Target: a volume per atom of 14.70 Å³ ± 0.02 Å³ for FePO4 (P3_121). Setting varied: biaxial strain in the (11-20) plane. Method: PET-OMat-S in UPET 0.3.1. Runs are available only at -1.5, -1, -0.5 and 0 %.

The search starts at -0.5 %, where the value is 14.92 Å³. The last result is too high. Given that stretching a crystal usually gives it more volume, the search continues with -1 %. The result there is 14.81 Å³. A straight line through the last two runs reaches the target at about -1.50 %. The nearest available setting, -1.5 %, gives 14.69 Å³. This is within the tolerance, and the search ends.